**Finding a target band gap among crystals of space group I-42d**

Calculations with HSE06 in VASP, done one candidate at a time, were used to find which of 11 crystals of space group I-42d has a band gap of 2.32 eV, within 0.09 eV. Before these calculations, all crystal structures were relaxed with PBEsol. The table lists the candidates and their mean atomic mass, which is known in advance.

```
candidate  mean atomic mass (u)
Ga2AsP                     61.3
TlCuSe2                   106.5
LiPN2                      16.5
Si2GeC                     35.2
Ga2SbP                     73.0
Ga2BiP                     94.8
CuBS2                      34.6
InAlN2                     42.5
ZrS2                       51.8
CdSiAs2                    72.6
CdGeAs2                    83.7
```

For crystals of space group I-42d, previous results show a trend: higher mean atomic mass, mostly smaller band gap. The choice of candidates follows it.

The first run, for Ga2SbP, gives 1.66 eV. That is below target. Next is Ga2AsP, with a lower mean atomic mass of 61.3 u. Result: 2.13 eV. Fitting a line through the last two results gives a mean atomic mass of roughly 56.6 u. Of the remaining crystals, ZrS2 comes closest with 51.8 u, and gives 2.84 eV. Nothing found. Going by the data collected and the rule the search follows, the window for mean atomic mass is 51.8 u to 61.3 u, and no remaining candidate sits inside it. The nearest value came from Ga2AsP: 2.13 eV.